Our aim is a crystal with a band gap of 1.7 eV, within 0.1 eV, among 9 crystals of space group Pmm2 that contain oxygen. We calculate candidates one after the other with rVV10 in VASP 6.6.1.

The following table collects the formation energy of the candidates from earlier calculations.

```
candidate   formation energy (eV/atom)
Cr3InCl4O4                       -1.69
TiCrBr2O2                        -1.99
TaPb2BiO6                        -1.88
Ba2TaBiO6                        -2.64
WTe3O12                          -1.03
Sr2TaBiO6                        -2.63
TaSn2BiO6                        -1.86
Re3WO12                          -1.76
TiCrCl2O2                        -2.13
```

For crystals of space group Pmm2 that contain oxygen, earlier results show that the band gap mostly falls as the formation energy rises, with a higher formation energy giving a smaller band gap. This steers the search.

We start with Cr3InCl4O4, which gives 0.9 eV. Too low. We therefore turn to TiCrCl2O2, whose formation energy is lower at -2.13 eV/atom, and obtain 0.0 eV. Against the rule of thumb, TiCrCl2O2 takes us further from the target. The formation energy is clearly not all that counts, and we go on. We are below the target and move to a lower formation energy: Ba2TaBiO6, at -2.64 eV/atom, yields 1.9 eV. A linear estimate from the last two results suggests a formation energy of roughly -2.59 eV/atom. The closest remaining candidate is Sr2TaBiO6, with -2.63 eV/atom, whose calculation yielded 1.7 eV. This crystal is the one the search looks for, so it ends here.